Calculations with LAMMPS at the Stillinger-Weber level are used to find the share of Zn replaced by Cd at which Zn4TeSe2S (P-42m) has a maximum zone-centre vibration frequency of 342.40 cm⁻¹ ± 3.00 cm⁻¹. Runs exist for 25, 50, 75 and 100 % only. Other settings are not covered.

Starting value: 408.71 cm⁻¹ at 25 %. After the first run, at a boundary setting, the value exceeded the target. The search continues on the one remaining side with 50 %, which yields 402.86 cm⁻¹. The value moved toward the target but did not reach it, so 100 % is tried next. It gives 340.97 cm⁻¹. This is within the tolerance, and the search ends.